We have 16 films that contain cobalt and want the one whose density of states near the Fermi level is 1.102 states/eV per atom, give or take 0.040 states/eV per atom. Each candidate is calculated separately with PBEsol in VASP.

Earlier calculations give the following mean nearest-neighbour distances for the candidates:

| candidate | crystal structure | film | mean nearest-neighbour distance (Å) |
|---|---|---|---|
| CoNiSi4(101) | P4/mmm | 12.3 Å | 2.28 |
| Mn2CoPd(110) | P4/mmm | 4.1 Å | 2.44 |
| Ti2Co3Pt(110) | – | 12 Å, Pt at the surface | 2.42 |
| Al2CoPt(001) | P2_1 | 4.7 Å | 2.40 |
| Co3Pd(100) | Imm2 | 6.4 Å | 2.39 |
| CoNiB(010) | Ima2 | 7.4 Å | 1.99 |
| TaCo2Mo(110) | Pmmm | 6.5 Å | 2.52 |
| MnCoMoB4(001) | – | 12 Å, Mn at the surface | 1.94 |
| Ti2CoPtSi2(010) | P2_1/m | 7.4 Å | 2.33 |
| Ti4Co5Si6(110) | – | 9 Å, Ti at the surface | 2.29 |
| CoNiSiGe(010) | Pmc2_1 | 11.6 Å | 2.26 |
| CoMo2(101) | I4/mcm | 3.7 Å | 2.36 |
| CrCo2Si(110) | Heusler | 5.9 Å | 2.34 |
| CoB(100) | Pnma | 7.6 Å | 1.92 |
| Al5CoNi4(110) | P4/mmm | 8.0 Å | 2.42 |
| Co2Ni(0001) | CdI2 type | 18.0 Å | 2.42 |

For films that contain cobalt, previous results suggest that the mean nearest-neighbour distance and the density of states near the Fermi level tend to rise together. So a candidate with a larger mean nearest-neighbour distance is likely to have a higher density of states near the Fermi level as well.

I started with CoNiSi4(101), which gives 0.261 states/eV per atom. To bring the value up, the next candidate needs a larger mean nearest-neighbour distance. That is TaCo2Mo(110), with 2.52 Å, which gives 1.286 states/eV per atom. The linear estimate through the last two runs is a mean nearest-neighbour distance near 2.48 Å. The best match left is Mn2CoPd(110), with 2.44 Å, giving 1.127 states/eV per atom. So this crystal is the one, found after three runs.